### YScO3 (P3m1): determination of the strain along [1-100] under uniaxial stress that yields a target volume per atom

For YScO3 (P3m1), the strain along [1-100] under uniaxial stress is varied until the volume per atom comes within 0.006 Å³ of 12.305 Å³, with each setting calculated in UPET at the PET-OMat-S+D3(BJ) level. Runs are restricted to the settings -3, -2, -1 and 0 %.

A first calculation at 0 % yields 12.288 Å³.
The first run was made at the extreme setting of the range, and the value obtained there was too low. Only settings on one side remain, so -2 % is run next. It gives 12.350 Å³.
A linear estimate places the target at about -0.5 %. Since -1 % is the nearest setting available, the next run is made there, with a result of 12.309 Å³.
This result is accepted as within the tolerance, and the search is concluded.